At which biaxial strain in the (0001) plane does TiPS3 (R-3) attain a mean nearest-neighbour distance of 2.1300 Å, within 0.0020 Å? The question was addressed by a series of PBE+D3(BJ) calculations in VASP 6.6.1. Only the settings -2, -1, 0, +1 and +2 % can be used for the runs.

The first run, at +2 %, gave 2.1604 Å. As the result is too high and stretching a crystal usually moves its atoms apart, the search was moved accordingly. With 0 %, 2.1445 Å was obtained. A straight line through the last two runs reaches the target at about −1.8 %. The nearest available setting, −2 %, gave 2.1304 Å. The target of 2.1300 Å is thereby met within the tolerance, and the search was stopped.